## Searching crystals that contain niobium for a target density of states near the Fermi level

The task is to find, among 15 crystals that contain niobium, a crystal whose density of states near the Fermi level lies within 0.05 states/eV per atom of 0.79 states/eV per atom. Candidates are calculated one after the other with PBEsol in Quantum ESPRESSO. The table below collects the mean nearest-neighbour distance of the candidates, as found in earlier calculations.

```
candidate,structure,mean nearest-neighbour distance (Å)
HfNb2VC4,R3m,2.187
Nb4Te3,R-3m,2.786
NbMn2Al,Heusler,2.566
Zr3Nb3SnSb,R3,2.771
HfNbO4,I-4m2,2.035
HfTaNb2N4,P-6m2,2.192
NbOF2,P4/mmm,1.975
KScNb2O6,I-42m,2.098
NbV2W,Heusler,2.670
Hf2Nb2AlN5,I4/mmm,2.125
Nb2V2CN3,P3m1,2.109
Ti4NbC2N3,R3m,2.124
TiTaNb2,Heusler,2.817
Hf2Nb2VN5,I4/mmm,2.117
TaNb7,I4/mmm,2.827
```

Earlier results for crystals that contain niobium show that those with a larger mean nearest-neighbour distance mostly have a higher density of states near the Fermi level. This guides the choice of the next candidate.

Starting with NbV2W, the calculation gives 1.26 states/eV per atom. With the value too high, a candidate with a smaller mean nearest-neighbour distance follows. HfNb2VC4, whose mean nearest-neighbour distance is 2.187 Å, gives 0.40 states/eV per atom. This is below the target, and NbMn2Al is chosen next for its larger mean nearest-neighbour distance of 2.566 Å. It yields 0.76 states/eV per atom. This matches the target of 0.79 states/eV per atom, so the search stops with this crystal.